The task is to determine at which pressure the mean nearest-neighbour distance of ZrTiPb2O6 (P4/mmm) comes to 2.122 Å within 0.001 Å. Each run is an LDA calculation in SIESTA 5.4.2. Runs are available only at 0, 2.5, 5 and 7.5 GPa, and no intermediate settings may be used.

Our first run is made at 0 GPa, and it gives 2.131 Å.

So far the value is too high. Since pressure usually brings the atoms closer together, the next setting should lie on the side that corrects this, and we therefore try 2.5 GPa, which gives 2.122 Å. The result is within the tolerance of the target, so we stop here, having made two runs.